In this example we ask which of 13 crystals of space group R3c has a formation energy of −1.336 eV/atom, within 0.080 eV/atom. The formation energy is calculated for one candidate at a time, using r2SCAN in VASP 6.6.1. The table below lists the mean nearest-neighbour distance of each candidate, as known from earlier calculations.

```
candidate  mean nearest-neighbour distance (Å)
AlInS3                                   2.424
BiFeO3                                   2.011
LiTaS3                                   2.363
K3NbSe4                                  2.753
MgSiO3                                   1.804
InFeO3                                   1.978
ZrMnO3                                   2.062
TiVO3                                    1.952
MgZrO3                                   2.041
NiSnO3                                   2.038
VInO3                                    2.019
RuBiO3                                   2.114
AlInO3                                   1.930
```

Among crystals of space group R3c, a larger mean nearest-neighbour distance has mostly gone together with a higher formation energy in earlier results. This helps us decide which candidate to try next.

The first candidate is BiFeO3, with a calculated formation energy of −1.452 eV/atom. The result lies below the target. We therefore turn to MgZrO3, which has a larger mean nearest-neighbour distance of 2.041 Å, and obtain −3.449 eV/atom. Against our expectation, MgZrO3 takes us further from the target. Evidently the mean nearest-neighbour distance does not determine the result on its own. Since the value is too low, the next candidate should have a larger mean nearest-neighbour distance. We take K3NbSe4 (2.753 Å) and find −1.322 eV/atom. With this result we have found the crystal we were looking for, and no further candidates need to be examined.